**Finding the strain along [1-100] under uniaxial stress at which MgZnO2 (R-3m) reaches a target uniaxial stress**

For MgZnO2 (R-3m), the aim is to find the strain along [1-100] under uniaxial stress at which the uniaxial stress comes to -3.62 GPa, within 0.50 GPa, using PET-OMAD-S calculations in UPET 0.3.1. Within this work, runs are possible at -2, -1, +1 and +2 % and at no other settings.

First, -2 % is tried, giving -5.25 GPa. It is known that more stretching needs more tensile stress. With the present value too low, the next run therefore uses -1 %, which yields -2.54 GPa. Between the neighbouring settings -2 % and -1 %, the results bracket the target of -3.62 GPa without either falling inside the tolerance. The search therefore finds no suitable setting. Closest is -1 %, which gives -2.54 GPa, and a straight line between the two results meets the target at about -1.4 %.